Search over strain along [11-20] under uniaxial stress for a target band gap in MgGeO3 (R-3)

The question is at which strain along [11-20] under uniaxial stress the band gap of MgGeO3 (R-3) reaches 4.046 eV, within 0.008 eV. Calculations with LDA in GPAW answer it. Runs are available only at -0.75, 0, +0.75 and +1.5 %.

Starting at 0 %, the calculation gives 4.179 eV. The value exceeds the target. With only one run the direction is unclear. At +0.75 %, the second run gives 4.116 eV. A straight line through the last two results meets the target near +1.58 %. The run at +1.5 % gives 4.051 eV. This is within the tolerance of the target, so the search stops.